RbCl (CsCl type): setting the minimum direct gap by biaxial strain in the (110) plane

The task: find the biaxial strain in the (110) plane at which the minimum direct gap of RbCl (CsCl type) comes to 6.571 eV, within 0.010 eV. The runs use HSE06@PBE in GPAW. The geometry was not relaxed here. That step used PBEsol beforehand. Only a limited set of settings is available. It consists of -2.4, -1.2, 0, +1.2 and +2.4 %.

Run one is at 0 %. It yields 6.527 eV.
The result is too low. One run says nothing about direction. So −1.2 % is tried. The result is 6.566 eV.
It meets the tolerance. In total the search took two runs.